# Picking one of the films with (100) faces by its ionisation energy

Among 14 films with (100) faces, which one has an ionisation energy close to 4.9 eV? We accept anything within 0.1 eV. Each run is an LDA calculation in CP2K 2026.2. The atoms were not relaxed in these runs. That step had been done before, with PBEsol. From earlier calculations, we already know the band gap of each candidate. Here they are.

```
candidate        crystal structure                               film  band gap (eV)
Te8Se(100)                      C2                              3.7 Å          0.997
AlGaInN3(100)                 C2/m                             22.5 Å          0.156
GaIn3Te4(100)                I-42m                              8.3 Å          0.409
Sc2Al2InN5(100)               C2/m                             13.2 Å          0.341
Zn2GaPN4(100)                  I-4                             11.1 Å          0.827
Si3SnCl(100)                     –  13 Å, H-capped, Cl at the surface          0.780
SiGeO4(100)                   Cmmm                              9.1 Å          2.365
Al5As4P(100)                   I-4                              8.9 Å          0.223
Sc3AlN4(100)                I4/mmm                             11.0 Å          0.331
Zn5Se2S3(100)                   C2                             13.0 Å          1.277
Ga3InO6(100)                     –            12 Å, In at the surface          2.045
GaIn2As3(100)                I-4m2                              8.4 Å          0.773
NaLaCd4P4(100)                P2/m                             14.0 Å          0.797
Al2GaAs3(100)                I-4m2                             10.0 Å          0.736
```

Earlier results give us a hint for films with (100) faces. Those with a larger band gap mostly have a higher ionisation energy as well. We let this guide the choice.

We calculate Si3SnCl(100) first and get 6.0 eV. Above target. We go to Al5As4P(100), with its smaller band gap of 0.223 eV, and get 4.9 eV. This is close enough to 4.9 eV. So this crystal is the one we wanted.